### Finding a target band gap among crystals that contain sulfur

The task: among 11 crystals that contain sulfur, find a crystal with a band gap of 4.578 eV, within 0.090 eV. VASP 6.6.1 with PBE0 calculates one candidate after another. The crystal structures come from an earlier relaxation with LDA.

Each candidate comes with a known mean atomic mass, as listed below:

```
candidate      structure  mean atomic mass (u)
Mg2SeS              P3m1                  39.9
Cd4TeSe2S             Pm                  95.9
ZnHgS2              P3m1                  82.5
Zn3TeS2             P3m1                  64.6
Cd2SeS              P3m1                  84.0
BaS2                C2/c                  67.2
Cd4Te3S             Pmm2                 108.1
Ba4Se3S5              P1                  78.9
Bi2Sb2Te5S            P1                 133.2
Bi4Sb4Te10SeS         P1                 135.5
Ba2Se3S               Pc                  90.6
```

Earlier results for crystals that contain sulfur guide the search. In these crystals, the band gap is mostly smaller when the mean atomic mass is higher.

A first calculation for BaS2 yields 3.344 eV. The value falls short, so the search moves to a lower mean atomic mass. Mg2SeS, at 39.9 u, returns 4.571 eV. That matches the target of 4.578 eV, and the search stops after two runs.